# Looking through crystals that contain zinc for the required transverse speed of sound

My aim is a crystal among 8 crystals that contain zinc with a transverse speed of sound of 2.44 km/s, give or take 0.04 km/s. I run Stillinger-Weber calculations in LAMMPS 22 Jul 2025 for one candidate after another.

The candidates are listed below with their known values of mean atomic mass.

| candidate | structure | mean atomic mass (u) |
|---|---|---|
| ZnCd4Se3S2 | Cm | 81.6 |
| Zn7Se5S2 | R3m | 65.5 |
| ZnHg4Te5 | Imm2 | 150.6 |
| Zn6Se5S | Cm | 68.3 |
| Zn3CdTe3Se | R3m | 96.3 |
| ZnHg3Te4 | P-4m2 | 147.2 |
| Zn4CdTeSe4 | R3m | 81.7 |
| ZnHg4S5 | I-4m2 | 102.8 |

Earlier results for crystals that contain zinc indicate that the transverse speed of sound tends to be lower when the mean atomic mass is higher, so I chose candidates with this in mind.

Starting with Zn3CdTe3Se, I get 2.11 km/s for the transverse speed of sound. The value is below the target. I therefore chose Zn7Se5S2, with its lower mean atomic mass of 65.5 u, and got 2.45 km/s. I therefore ended the search here, since this is the crystal I set out to find.